The task: find the pressure that gives Zn4SeS3 (P-43m) a minimum direct gap of 2.62 eV, within 0.02 eV. We use rSCAN in GPAW. Only the settings 0, 5, 10 and 15 GPa are available for a run, and the search stays within them.

The search begins at 0 GPa, which gives 2.41 eV. The search starts at the end of the available range, but the value there is too low. As a result, every remaining candidate lies on one side, and 10 GPa comes next. It yields 2.74 eV. A linear estimate from the last two runs puts the target near 6.4 GPa. We run the nearest available setting, 5 GPa, and obtain 2.63 eV. This lies within the tolerance, so the search stops after three runs.